My question here is which of 9 films that contain titanium reaches an ionisation energy of 5.3 eV, with a tolerance of 0.1 eV. I answered it by calculating candidates one after another with HSE06 in the unnamed code. The atomic positions and cell shapes are those obtained by an earlier relaxation with PBEsol. From earlier calculations, the band gap of each candidate is already known. I list these values in the following table.

| candidate | crystal structure | film | band gap (eV) |
|---|---|---|---|
| TiPtGe(110) | half-Heusler | 10.5 Å | 0.4 |
| TiNiGe(110) | – | 8 Å, Ge at the surface | 0.4 |
| HfTiCo2Sb2(11-20) | R3m | 8.4 Å | 0.8 |
| TiO2(001) | – | 9 Å, O at the surface | 4.2 |
| BaTiS4(110) | C2/c | 12.7 Å | 2.3 |
| Cs2TiBr3Cl3(11-20) | R3m | 3.7 Å | 3.3 |
| Ti2SO3(001) | – | 9 Å, S at the surface | 3.2 |
| HfTiO4(001) | P2/c | 10.1 Å | 3.8 |
| SrCaTi2O6(100) | I-42m | 10.8 Å | 4.2 |

In earlier results for films that contain titanium, the band gap and the ionisation energy have mostly risen together, a larger band gap going with a higher ionisation energy. I follow this trend in picking the next candidate.

The search starts with TiPtGe(110). Its ionisation energy is 4.5 eV.

Too low. The next choice is therefore HfTiCo2Sb2(11-20), with a larger band gap of 0.8 eV. Its result is 4.5 eV.

This is too low, so I turned to a crystal with a larger band gap: BaTiS4(110), whose band gap is 2.3 eV. It gives 5.4 eV.

This is the crystal I was looking for, so the search ends here, after three runs.